In this example we search for a value of the pressure. At that value, the mean nearest-neighbour distance of Cu3AsP (P-6m2) should be 2.2050 Å, give or take 0.0030 Å. We use PBEsol in GPAW 26.7.0 for every run. Only the following settings can be chosen for a run: 0, 2, 4 and 8 GPa.

The first run is at 0 GPa. It gives 2.2544 Å. The current value is too high. Here the physics helps, since pressure usually brings the atoms closer together. The next setting is therefore 4 GPa. It gives 2.2266 Å. Let us use a straight line through the last two results. It suggests about 7.1 GPa. The closest setting we can run is 8 GPa. The result there is 2.2030 Å. We have hit the target within the tolerance. The search is over.